Our question concerns ZrRu (CsCl type): for which pressure is its melting point equal to 2621.1 K, within a tolerance of 20.0 K? We answer it by calculation, using VASP with PBEsol. Melting was simulated with a machine-learned potential, and the result corrected to PBEsol. Only the settings 0, 2, 4 and 8 GPa are available for the calculations.

Our starting point is 4 GPa, which gives 2495.1 K. Because the value is too low and one run gives no sense of direction, we make a second run, at 8 GPa. This gives 2607.8 K. The value agrees with the target of 2621.1 K within the tolerance, which concludes the search after two runs.